Target: a band gap of 2.0 eV ± 0.1 eV. Candidates: 14 crystals that contain lutetium. Method: LDA, GPAW, one candidate per run. The structures used here come from an earlier relaxation carried out with PBE. Known mean atomic mass of the candidates:

```
candidate   structure  mean atomic mass (u)
LuTaPb2O6          R3                 86.63
LuTaO4          P-4m2                 69.99
LuGaAg2O4          P1                 65.55
LuPb2          I4/mmm                196.46
LuNbO4           Cmmm                 55.31
LuAl2BiO6          R3                 53.39
LuYAl2O6        I-42m                 41.38
Lu3Ga5Ni        P-62m                103.58
LuGaAg2O4        C2/m                 65.55
Rb2LaLuS4        C2/m                 76.63
Lu3InS4         Pm-3m                 96.00
LaLuSc2O6         R32                 49.98
LuAl6GaO12         R3                 29.93
LuAu2          I4/mmm                189.64
```

Earlier work on crystals that contain lutetium shows that a higher mean atomic mass is mostly found together with a smaller band gap, and this is used to direct the search.

The search starts with LuYAl2O6, which gives 3.7 eV. Too high. Moving to a higher mean atomic mass, the search takes Lu3InS4, whose mean atomic mass is 96.00 u, and obtains 0.0 eV. The result falls short of the target. The next candidate therefore has a lower mean atomic mass: LaLuSc2O6 (49.98 u), which gives 3.6 eV. The last two results, taken on a straight line, point to a mean atomic mass of about 70.43 u. The next candidate is therefore LuTaO4 (69.99 u), giving 2.0 eV. This is the crystal that was sought, and the search ends.